Among 11 crystals of space group P4mm that contain platinum, the one with a net spin moment per atom of 0.59 μB is to be found, to within 0.06 μB. The candidates are calculated one at a time in SIESTA with LDA. For the relaxation of the crystal structures, which was done before these calculations, PBEsol had been used. From earlier calculations, the density of states near the Fermi level is already available for every candidate. These values are shown below.

```
candidate    DOS within 0.2 eV of the Fermi level (states/eV per atom)
CoNiPtRu3                                                         1.40
Co3NiCu5Pt                                                        1.12
Mn5Co3NiPt                                                        0.87
Fe2Co3Pt3                                                         0.89
Co3Cu3Pt2                                                         0.91
MnNi3Pt4                                                          1.53
MnFe2Pd5Pt2                                                       1.05
CoNiCu3Pt                                                         1.11
FeNi3Pt4                                                          1.28
Co3NiPtRu5                                                        1.37
Fe3NiPtIr                                                         1.25
```

In earlier results for crystals of space group P4mm that contain platinum, crystals with a higher density of states near the Fermi level mostly showed a smaller net spin moment per atom. Candidates are therefore picked with this trend in mind.

A value of 0.16 μB is obtained for CoNiPtRu3, the first candidate. The result lies below the target. For this reason FeNi3Pt4 is taken next, as its density of states near the Fermi level is lower (1.28 states/eV per atom). A value of 0.72 μB is obtained. The result lies above the target. For this reason Co3NiPtRu5 is taken next, as its density of states near the Fermi level is higher (1.37 states/eV per atom). A value of 0.21 μB is obtained. Here a search is seen to end without a result. The guiding rule and the values obtained so far suggest that the wanted density of states near the Fermi level lies between 1.28 states/eV per atom and 1.37 states/eV per atom. However, no remaining candidate has a density of states near the Fermi level in this window, so no further run is made. The closest value, 0.72 μB, belongs to FeNi3Pt4.